Finding the thickness of a film with (100) faces that gives TiPdSi2 (Pmn2_1) its wanted density of states near the Fermi level

At which thickness of a film with (100) faces does the density of states near the Fermi level of TiPdSi2 (Pmn2_1) reach 0.688 states/eV per atom, within 0.006 states/eV per atom? Calculations with LDA in GPAW answer this. Before these calculations, the crystal structures were relaxed with PBEsol. Only the settings 3.9, 5.9, 7.8 and 9.8 Å are available for a run, and the search stays within them.

At 5.9 Å, the first calculation yields 0.670 states/eV per atom.

The result lies below the target, and one run leaves the direction open. We therefore calculate at 7.8 Å and find 0.475 states/eV per atom.

The direction is wrong, so we switch sides and calculate at 3.9 Å. The result is 0.685 states/eV per atom.

This meets the target of 0.688 states/eV per atom within the tolerance, after three runs in total.

We now gather the runs described so far into one table, keeping the order in which they are carried out.

| thickness (Å) | DOS within 0.2 eV of the Fermi level (states/eV per atom) |
|---|---|
| 5.9 | 0.670 |
| 7.8 | 0.475 |
| 3.9 | 0.685 |